Adjusting the lattice parameter a of MgNi3C (Pm-3m) by varying the pressure

Target: a lattice parameter a of 3.78 Å for MgNi3C (Pm-3m), within 0.01 Å, reached by adjusting the pressure. Method: PBE, in SIESTA 5.4.2. The possible settings for a run are limited to 0, 3, 6 and 12 GPa, so the answer has to be found among these values.

The first run, at 0 GPa, gives 3.82 Å. Because pressure usually shortens the lattice parameters, a result that is too high tells us which side to search next. The protocol takes 3 GPa and obtains 3.80 Å. Assuming a straight-line dependence through the last two runs, the target would be met at about 6.0 GPa. At 6 GPa, the nearest available setting, the result is 3.78 Å. This value satisfies the tolerance, so the protocol stops at this point.